Using LDA in Quantum ESPRESSO 7.5, we calculate the minimum direct gap of KPH2SO3 (Cm) at several values of the biaxial strain in the (010) plane until it reaches 4.507 eV, within 0.004 eV. Before these calculations, the structures were relaxed with PBEsol, which is not the method used for the values themselves. Here the available settings are -0.5, 0, +0.5 and +1 %, and results exist for no others.

The search opens with a run at 0 %, which gives 4.478 eV. Since the result is too low and a single point gives no direction, a second run at +0.5 % is needed. It yields 4.450 eV. Taking the last two runs as points on a straight line puts the target at roughly -0.52 %. Running at -0.5 %, as near to that as the settings allow, gives 4.506 eV. At -0.5 % we obtain 4.506 eV, close enough to 4.507 eV, so the search is complete after three runs.